**Searching crystals of space group C2/m for a target Debye temperature**

Which of 12 crystals of space group C2/m has a Debye temperature of 280.47 K, within 20.00 K? Each candidate is calculated in turn. The calculations use PET-OMAD-S in UPET 0.3.1.

The table below gives the known mean atomic mass of each candidate.

| candidate | mean atomic mass (u) |
|---|---|
| Y2Sc2GaN5 | 40.7 |
| Ta2NbW2C5 | 88.3 |
| Sr | 87.6 |
| BaMg2SbAs | 76.5 |
| Y2C3N6 | 27.1 |
| K3La2YTe6 | 104.1 |
| In2CoAg3O6 | 59.0 |
| BaSrCd4As4 | 97.4 |
| W3Mo5N8 | 71.5 |
| Ta10NbV | 162.8 |
| Ta2Nb4C3 | 85.5 |
| Li3In2CoO6 | 33.8 |

Earlier results cover crystals of space group C2/m. In them, a lower Debye temperature usually accompanies a higher mean atomic mass. That trend guides which candidate comes next.

The first candidate is Ta10NbV. Its Debye temperature comes out at 172.11 K. This lies below the target. The search moves to a lower mean atomic mass. The candidate is K3La2YTe6 (104.1 u), and it gives 163.25 K. The value for K3La2YTe6 lies further off than before. Other things besides the mean atomic mass matter. The search proceeds. Since the result is below the target, I picked BaMg2SbAs, with a lower mean atomic mass of 76.5 u, and got 268.68 K. It matches the target of 280.47 K. The search stops after three runs.